### Finding the biaxial strain in the (11-20) plane at which WN (WC type) reaches a target density

At which biaxial strain in the (11-20) plane does WN (WC type) attain a density of 15.939 g/cm³ within 0.020 g/cm³? I address this question with PBE in SIESTA. Calculations were feasible at -1.5, -1, -0.5 and 0 % and at no other setting.

At -1 %, the first calculation yields 16.030 g/cm³. At this point my result was too high. It is known that stretching a crystal usually lowers its density, so the next setting I chose was 0 %, and it yielded 15.830 g/cm³. A linear estimate from the last two points gives about -0.54 %. I therefore run at -0.5 %, the nearest available setting, and get 15.931 g/cm³. This matches the target of 15.939 g/cm³ within the tolerance, so I stopped the search after three runs.